## Screening crystals of three elements for a target formation energy

Among 12 crystals of three elements, we look for one with a formation energy of -0.8193 eV/atom, within 0.1000 eV/atom. The formation energy is calculated with PBEsol+D3(BJ)-ATM in the unnamed plane-wave code for one candidate after another. Earlier calculations give the following values of volume per atom for the candidates.

| candidate | structure | volume per atom (Å³) |
|---|---|---|
| LiAlO2 | R-3m | 7.859 |
| ZrGeO4 | I-4m2 | 12.306 |
| ReMo3S8 | P-6m2 | 16.348 |
| GaInS2 | P-6m2 | 22.617 |
| In4SbP3 | P-43m | 26.779 |
| NbMo3S8 | P-6m2 | 16.784 |
| Al3AsP2 | P3m1 | 20.758 |
| YAlO3 | R-3c | 9.887 |
| WSeS | R3m | 17.628 |
| TaMo3S8 | P-6m2 | 16.839 |
| In3AsP2 | P3m1 | 25.610 |
| LiAlO2 | P4_12_12 | 10.231 |

Earlier results for crystals of three elements show that those with a larger volume per atom mostly have a higher formation energy. We use this to guide the choice.

First we calculate ZrGeO4 and find -2.5238 eV/atom. This is too low, so we turn to a crystal with a larger volume per atom: Al3AsP2, whose volume per atom is 20.758 Å³. It gives -0.4657 eV/atom. A linear estimate from the last two results points to a volume per atom of about 19.306 Å³. Of those left, WSeS is nearest at 17.628 Å³. It gives -0.8055 eV/atom. This crystal meets the requirement, which completes the search.